From a set of 14 crystals that contain bismuth, a crystal with a formation energy of -0.4406 eV/atom, within 0.0500 eV/atom, is to be found. For this, PBE calculations in GPAW 26.7.0 are carried out on one candidate after another.

For all candidates, the mean atomic mass is available beforehand, as listed below.

```
candidate,mean atomic mass (u)
K8Ag2Au2Bi3Sb (Cm),104
GaAuBi2 (P3m1),171
KBiO3 (cubic perovskite),59
Y4Pd4SiBi (P4/m),102
In2Bi3Sb (P-6m2),163
Ba2BiSbS6 (C2/m),80
CsBiTeSe (Pmm2),137
GaIn3Bi2As2 (P-4m2),123
In2Ag3Bi2 (C2/m),139
Ba4BiAs (Cmcm),139
Bi3SbO7 (P-1),78
Cd2BiAsTe6 (P31m),127
ScAlBi2 (R-3m),122
GeSnBiSb3Te8 (Pm),128
```

In earlier results for crystals that contain bismuth, the formation energies and mean atomic masses mostly rise together: a higher mean atomic mass goes with a higher formation energy. The search draws on this.

The first calculation concerns GeSnBiSb3Te8. Its formation energy comes out at -0.0284 eV/atom. As the value is too high, a candidate with a lower mean atomic mass is selected, namely Y4Pd4SiBi, with 102 u. Its result is -0.8367 eV/atom. A linear estimate through the last two points indicates a mean atomic mass of about 115 u for the target. The remaining candidate nearest to this is ScAlBi2, at 122 u, which gives -0.1340 eV/atom. From the last two results, a straight line gives a mean atomic mass of about 113 u as the estimate for the target. The candidate closest to it among those remaining is K8Ag2Au2Bi3Sb (104 u), for which the calculation gives -0.4197 eV/atom. This lies within the tolerance, and the crystal is accordingly the one being looked for.